For CuS (P4_2/mmc), we vary the strain along [100] under uniaxial stress and calculate the density with PBEsol in Quantum ESPRESSO 7.5 until it meets 4.579 g/cm³, within 0.004 g/cm³. Our setup supports runs at -1.6, -0.8, 0, +0.8 and +1.6 % only.

The first run, at 0 %, gives 4.569 g/cm³.
The current result is too low, and stretching a crystal usually lowers its density. The next run therefore uses -0.8 % and yields 4.581 g/cm³.
The result matches the target of 4.579 g/cm³ within the tolerance, and the search stops after two runs.